Solving for strain along [110] under uniaxial stress: the transverse strain of V5SiB2 (I4/mcm)

Which strain along [110] under uniaxial stress yields a transverse strain of 0.265 % (within 0.050 %) for V5SiB2 (I4/mcm)? We answer with PET-OMAD-S calculations in UPET. Only -2, -1, +1 and +2 % are available as settings for the runs.

The search begins at -2 %, which gives 0.478 %.

The current result is too high. We use the fact that a crystal that is stretched in one direction usually shrinks across it and choose -1 % as the next setting. This run gives 0.234 %.

We accept this result, since it falls within the tolerance around the target 0.265 %. The search ends after two runs.

Interpolating between the runs, exactly 0.265 % would occur at about -1.13 %.